Controlling the lattice parameter a of Ta2MoO8 (Cmm2) by pressure

For Ta2MoO8 (Cmm2), we seek the pressure at which the lattice parameter a comes to 3.7757 Å within 0.0040 Å, using optB88-vdW calculations in CP2K. Calculations are available only at 0, 5, 10 and 15 GPa, so the answer must be chosen from these settings.

In the first run, at 0 GPa, the value obtained is 3.8084 Å. The value so far is too high. Since pressure usually shortens the lattice parameters, the next run uses 5 GPa, which gives 3.7775 Å. This agrees with the target of 3.7757 Å within the tolerance, so the search ends after two runs.